Using r2SCAN in VASP 6.6.1, I searched for the thickness of a film with (10-10) faces at which the band gap of CdSe (wurtzite) equals 1.536 eV, within a tolerance of 0.030 eV. As it stands, we can compute results at 3.7, 7.5, 11.2 and 14.9 Å and at no other settings.

A first run at 7.5 Å gave a value of 1.731 eV. The result is too high, but a single run cannot indicate the direction. A second run at 14.9 Å gave 1.440 eV. The target therefore lies between the results at 7.5 Å and 14.9 Å, so the next run was at 11.2 Å, between the two. It gave 1.556 eV. As this is within the tolerance, no further runs were needed. The search took three runs in total.